## Finding the biaxial strain in the (0001) plane that gives CaZnCdS3 (P3m1) a target in-plane stress

At which biaxial strain in the (0001) plane does the in-plane stress of CaZnCdS3 (P3m1) come to 1.068 GPa, within 0.200 GPa? To answer this, PBE calculations are run in VASP 6.6.1 at several settings. The set of settings for which runs can be carried out is fixed to -2, -1, +1 and +2 %.

The starting point is +2 %, and the result there is 1.543 GPa. So far the value is too high. It is known that more stretching needs more tensile stress, and this points to +1 % as the next setting. The run there returns 0.790 GPa. The target of 1.068 GPa lies between the results for +1 % and +2 %, which are neighbouring settings, but neither result is within the tolerance. The closest is +1 %, with 0.790 GPa. A straight line between the two results reaches the target at about +1.4 %.